## Determination of the biaxial strain in the (001) plane required for a given in-plane stress of HfTiW2Si4 (Pm)

The target is an in-plane stress of -1.805 GPa for HfTiW2Si4 (Pm), with a tolerance of 0.300 GPa. The biaxial strain in the (001) plane is varied between runs, each calculated with PBEsol in VASP. At settings other than -1, -0.5, +0.5 and +1 %, no runs could be done.

A first run is made at +1 %. It gives 3.309 GPa. It is known that more stretching needs more tensile stress. With the current value too high, the search therefore moves to +0.5 %, where the result is 1.671 GPa.

A straight line through the last two runs reaches the target at about -0.56 %. The nearest available setting is -0.5 %, which gives -1.683 GPa. With this value the tolerance is met, and the search is complete.